Using SIESTA with revPBE+D3(BJ), runs for Ga4AsP3 (Cm) at different values of strain along [010] under uniaxial stress are made until the effective electron mass comes within 0.005 mₑ of 0.195 mₑ. Relaxation of the structures was done separately, with PBE, ahead of these runs. Available settings for the runs: -3, 0, +1.5 and +3 %, and no others.

Starting point 0 % yields 0.103 mₑ. That is too low, and one run does not show which way to move, so a second run goes at +1.5 %. It gives 0.101 mₑ. The last step moved away from the target, so the search turns to -3 % on the opposite side, with 0.193 mₑ. Close enough to 0.195 mₑ. Done after three runs.